Which biaxial strain in the (0001) plane gives Si2Ge9Sn (P3m1) the right mean nearest-neighbour distance

Here we're looking for the biaxial strain in the (0001) plane that gives Si2Ge9Sn (P3m1) a mean nearest-neighbour distance of 2.4731 Å, within 0.0010 Å. The calculations are done with GFN1-xTB in tblite 0.8.0. Keep in mind that the choices are -2.4, -1.2, 0, +1.2 and +2.4 %. We can't do a run at any other setting.

The first run, at 0 %, gives 2.4962 Å. We know that stretching a crystal usually moves its atoms apart. With the current value too high, the sensible next step is -2.4 %, and that gives 2.4730 Å. That's within the tolerance of the target, so we can stop here. Between the runs, exactly 2.4731 Å would fall at approximately -2.39 %, by interpolation.